## Density of states near the Fermi level among crystals of space group P6/mmm

In this part we want to find which of 8 crystals of space group P6/mmm has a density of states near the Fermi level of 0.34 states/eV per atom, within 0.01 states/eV per atom. The density of states near the Fermi level is calculated for one candidate at a time with LDA in Elk. All crystal structures come from an earlier relaxation with r2SCAN. The known mean atomic mass values of the candidates are these:

```
candidate  mean atomic mass (u)
YB2                          37
ScB2                         22
HfBe2                        66
TiB2                         23
MgB2                         15
In2Ni3Au                    100
NbAu2                       162
WSi2                         80
```

To pick candidates, we used a trend from earlier results for crystals of space group P6/mmm. There, a higher mean atomic mass mostly comes with a higher density of states near the Fermi level.

The first candidate is ScB2, and its density of states near the Fermi level comes out as 0.32 states/eV per atom.

This is lower than we want, so we went to TiB2, whose mean atomic mass of 23 u is higher. We get 0.14 states/eV per atom.

The result for TiB2 is further from the target than before, which the rule of thumb did not predict. The mean atomic mass is only part of the story, and the search goes on. We're below the target, so we pick HfBe2, whose mean atomic mass of 66 u is higher. That gives 0.56 states/eV per atom.

A linear estimate based on the last two results gives a mean atomic mass of about 43 u. Of the remaining crystals, YB2 is closest at 37 u, and its result is 0.34 states/eV per atom.

So this is the crystal we were looking for.